**A wanted density of states near the Fermi level for SrIr2 (cubic Laves) by adjusting the biaxial strain in the (001) plane**

Sought: the biaxial strain in the (001) plane that brings the density of states near the Fermi level of SrIr2 (cubic Laves) to 1.10 states/eV per atom, within 0.01 states/eV per atom. Each run uses PBEsol in GPAW 26.7.0. The available settings are -3, -1.5, 0, +1.5 and +3 %. No other setting can be run.

First, 0 %: the run gives 1.03 states/eV per atom. Since the result is too low and a single run says nothing about direction, −3 % is tried next. The result is 1.00 states/eV per atom. The result moved off, so +1.5 % is tried on the other side, giving 1.05 states/eV per atom. The step helped but fell short. Further on, at +3 %, the result is 1.10 states/eV per atom. Since the result is within the tolerance, the search ends.